## Adjustment of share of Se replaced by Te to a target formation energy in Ga2Se3 (Cc)

For Ga2Se3 (Cc), the share of Se replaced by Te is sought at which the formation energy equals -0.5939 eV/atom within a tolerance of 0.0100 eV/atom. The calculations use r2SCAN in VASP 6.6.1. At settings other than 0, 33.3, 66.7, 83.3 and 100 %, no runs could be done.

The first run, at 100 %, gives -0.4022 eV/atom. At the outermost setting the first result exceeds the target. The remaining candidates all lie on one side of it, so 66.7 % follows, with the result -0.5003 eV/atom. A straight line through the last two runs reaches the target at about 35 %. The nearest available setting is 33.3 %, which gives -0.5922 eV/atom. This lies within the tolerance, and the search ends after three runs.